The task was to set the biaxial strain in the (001) plane so that NiIrGe2 (Pmn2_1) had a mean nearest-neighbour distance of 2.448 Å, within 0.001 Å. Calculations with PET-OMat-S in UPET answered it. We could run the calculations at -2, -1, 0, +1 and +2 % and at no other settings.

The search began at 0 %, which gave 2.440 Å. The current value was too low. The next step followed from the fact that stretching a crystal usually moves its atoms apart. We chose +2 %. It gave 2.448 Å. That met the tolerance. The search was over after two runs.